The question was which of these 13 crystals that contain hydrogen reaches a density of 3.90 g/cm³, give or take 0.20 g/cm³. I worked through them one by one with PBE in CP2K.

Here are the candidates with their mean atomic mass, which I had beforehand:

| candidate | structure | mean atomic mass (u) |
|---|---|---|
| BaAlGeH | P3m1 | 59.49 |
| RbH | rock salt | 43.24 |
| Ca2PbH6 | P-3m1 | 32.60 |
| V2GeSnH2 | Pmm2 | 49.21 |
| MgScHC | P4/mmm | 20.57 |
| TiH2O | P4/mmm | 16.47 |
| Ba3CaH8 | Pm-3m | 38.34 |
| HfTeHF | Pmmm | 81.52 |
| Rb2Sn2H5Br | P4/mmm | 49.33 |
| Sr2CaGa3Si3H3 | R3 | 42.65 |
| Hf2Te2HF3 | Fmmm | 83.77 |
| K2PH4N | Pm | 15.90 |
| Ba2Hf2H3N3 | P-4m2 | 67.67 |

Earlier results for crystals that contain hydrogen show that those with a higher mean atomic mass mostly have a higher density, so I used that to guide my choice.

First up was V2GeSnH2, at 6.84 g/cm³. That was too high. I tried K2PH4N next, with a mean atomic mass of 15.90 u, which is lower, and found 1.39 g/cm³. Joining the last two results with a straight line, I expected the target at a mean atomic mass of roughly 31.24 u. So I took Ca2PbH6 (32.60 u) and got 3.78 g/cm³. Ca2PbH6 comes out at 3.78 g/cm³, so the search ended there, after three runs in all.